## What share of As replaced by Sb brings the density of ZnAlAsSe (R3m) to a target value

Which share of As replaced by Sb brings the density of ZnAlAsSe (R3m) to 4.55 g/cm³, give or take 0.01 g/cm³? The calculations below, done with r2SCAN in the unnamed code, settle it. As for the grid, it covers 0, 33.3, 66.7 and 100 % and nothing in between, since no other settings could be run.

The first run, at 66.7 %, gives 4.60 g/cm³. That is too high, and one run doesn't show which way to go, so the second run is at 100 %. It gives 4.64 g/cm³. Linearly, the last two runs point to about 25 %. I used 33.3 %, the nearest setting, and got 4.55 g/cm³. Close enough: the result is within tolerance, and three runs were needed in total.

All runs in one place, in the order they were done:

```
share replaced (%)  density (g/cm³)
66.7                           4.60
100                            4.64
33.3                           4.55
```